# Matching a wanted mean nearest-neighbour distance among crystals of four elements

We look among 11 crystals of four elements for a mean nearest-neighbour distance of 2.019 Å, within 0.030 Å. The mean nearest-neighbour distance is computed for a single candidate at a time, using optB88-vdW in SIESTA 5.4.2.

The table below gives the mean atomic mass of each candidate, which is known in advance.

```
candidate,mean atomic mass (u)
Mg3HgSeS3 (P3m1),56.1
NaCoCuS2 (P3m1),41.9
Sn2Pb4Bi2O13 (Imm2),80.6
YScAl2O6 (P-3m1),28.4
Ca2InAgSe4 (I-42m),77.3
Al5InSbN5 (P3m1),36.8
LiMgAgSn (F-43m),64.5
TiMoPb2O6 (Fm-3m),65.4
HfTiTa2N4 (P2/m),80.5
ZnGeSnO4 (Imma),45.8
Al2GaInN4 (Pm),36.8
```

Earlier results for crystals of four elements show a pattern. Those with a higher mean atomic mass mostly have a larger mean nearest-neighbour distance. This guides the choice of the next candidate. We start with ZnGeSnO4. The result is 2.087 Å. That is too high. So the next crystal should have a lower mean atomic mass. We pick NaCoCuS2, with 41.9 u. It gives 2.413 Å. Against expectation, NaCoCuS2 moved the value away from the target. The mean atomic mass is only part of the story. We keep looking. To bring the value down, we need a lower mean atomic mass. YScAl2O6 has 28.4 u and gives 1.943 Å. To bring the value up, we need a higher mean atomic mass. Al5InSbN5 has 36.8 u and gives 2.006 Å. This is the crystal the search was looking for.